Locating a crystal of a given mean nearest-neighbour distance among crystals of space group Pm

The target is a mean nearest-neighbour distance of 2.8454 Å, within 0.0300 Å, among 15 crystals of space group Pm. We evaluate the candidates singly with PBEsol in VASP. The table lists the mean atomic mass of each candidate, which is already known.

| candidate | mean atomic mass (u) |
|---|---|
| Hf2NbWO8 | 63 |
| Fe3NiCuPt | 81 |
| Si7Ge8Sn | 56 |
| AgAu | 152 |
| Al3GaSb2As2 | 68 |
| Fe2Co3Ni6Pt | 70 |
| Al6AsP5 | 33 |
| TaNbP2O8 | 39 |
| Pt4Te2Se3S3 | 114 |
| GaIn3S4 | 68 |
| ScNbNi2 | 64 |
| ZnGa2SnN4 | 47 |
| Zr4Ni4Si3Ge | 63 |
| ZrGe2SnO6 | 45 |
| Zn3PbTe2Se2 | 102 |

The choice follows a trend in earlier results for crystals of space group Pm: a higher mean atomic mass usually comes with a larger mean nearest-neighbour distance.

The first candidate is Fe3NiCuPt, and its mean nearest-neighbour distance comes out as 2.4962 Å. The result falls short of the target. We therefore pick Pt4Te2Se3S3, whose mean atomic mass is higher at 114 u, and obtain 2.4681 Å. The rule of thumb fails for Pt4Te2Se3S3, whose result moves away from the target, showing that the mean atomic mass does not settle everything. The search proceeds. Since the value lies below the target, we choose a higher mean atomic mass and calculate AgAu (152 u), which gives 2.8508 Å. It is the crystal the search is after, so no further candidate is checked.